Here is how I searched 13 crystals of four elements for an elastic constant C13 of 34.80 GPa, within 5.00 GPa. The runs used PET-OMat-S in UPET, one candidate at a time.

These are the volumes per atom from earlier calculations, one per candidate.

```
candidate     structure  volume per atom (Å³)
Cs4AgRhC4         P-3m1                30.500
Mg6CdTe4Se3         R3m                31.417
AlGaSbAs           P3m1                26.828
ZrHf3CN3            R3m                12.018
ZnPb2Te2Se        P-3m1                29.578
ScInCo6N2        P4/mmm                11.357
AlFeCoNi           P4mm                11.774
Cr2W3MoN6            R3                 9.543
Zn3Cd5SeS7         P3m1                24.316
GaInBiSb            R3m                35.165
ZnCd5Te4Se2        P3m1                33.003
Ca4Mn2Ga2O11     P4/mmm                11.727
TiAl2GaAs4        P-4m2                24.015
```

The choice follows a trend seen for crystals of four elements: where the volume per atom is larger, the elastic constant C13 is mostly lower. The first candidate was Ca4Mn2Ga2O11. Its elastic constant C13 came out at 65.72 GPa. The value was too high, so the next candidate needed a larger volume per atom. ZrHf3CN3 has 12.018 Å³. Its result was 152.18 GPa. The rule of thumb failed for ZrHf3CN3. Its result moved away from the target, so volume per atom doesn't decide everything. The search went on. A larger volume per atom is sought in the next candidate because the last result lies above the target. This leads to ZnPb2Te2Se, with 29.578 Å³, which gives 33.96 GPa. This one fits, so I stopped here.